Question: at which pressure does the lattice parameter a of AlGa2In3N6 (Cm) reach 12.1951 Å, within 0.0200 Å? Calculations with SevenNet-l3i5 in SevenNet answer it. Calculations can be done at 0, 4, 8 and 12 GPa and at no other settings.

At 0 GPa, the first run gives 12.4452 Å. The value so far is too high. Since pressure usually shortens the lattice parameters, the next run uses 4 GPa, which gives 12.3329 Å. The linear estimate from the last two runs is about 8.9 GPa, so the next run is at 8 GPa, the nearest setting: 12.2312 Å. The step helped but was too small, so 12 GPa is tried next and gives 12.1388 Å. Between the neighbouring settings 8 GPa and 12 GPa the result crosses the target 12.1951 Å, yet both miss the tolerance. 8 GPa is the closest, at 12.2312 Å, and a straight line between the two results meets the target at roughly 9.6 GPa.